### TaNb4CN4 (Amm2): finding the pressure that gives the wanted density

I want to know at which pressure the density of TaNb4CN4 (Amm2) reaches 9.672 g/cm³, within 0.020 g/cm³. I answer this with rev-vdW-DF2 calculations in CP2K 2026.2. The available runs cover 0, 4, 8 and 12 GPa and nothing in between.

My first calculation is at 4 GPa. It gives 9.438 g/cm³. With the value too low, I used what is known from physics: pressure raises the density. That pointed me to 8 GPa, and the run gave 9.551 g/cm³.

A linear estimate gives about 12.3 GPa. The nearest available setting is 12 GPa, and there the value is 9.660 g/cm³. That is within the tolerance, so I ended the search here after three runs.

Below is the full set of runs mentioned above, from first to last.

| pressure (GPa) | density (g/cm³) |
|---|---|
| 4 | 9.438 |
| 8 | 9.551 |
| 12 | 9.660 |